### Crystals of space group P-3m1 with a prescribed Fermi velocity

Which of 8 crystals of space group P-3m1 has a Fermi velocity of 1.94 ×10⁵ m/s, within 0.30 ×10⁵ m/s? Candidates are calculated one after another with vdW-DF-cx in SIESTA 5.4.2. From earlier calculations, the volume per atom of every candidate is already known:

| candidate | volume per atom (Å³) |
|---|---|
| RuMo | 14.6 |
| AuPdSn2 | 21.6 |
| YI | 34.2 |
| InAuSn2 | 26.4 |
| Cu2Ag | 13.4 |
| CdAuSn2 | 25.2 |
| AgAuSn2 | 23.2 |
| YBr | 29.5 |

Earlier results for crystals of space group P-3m1 show that those with a larger volume per atom mostly have a lower Fermi velocity. This guides the choice among the candidates.

A first calculation, for AuPdSn2, yields 9.82 ×10⁵ m/s.

With the result too high, YI is chosen for its larger volume per atom of 34.2 Å³. It returns 2.09 ×10⁵ m/s.

Here the crystal that was looked for is found, and no further candidates are needed.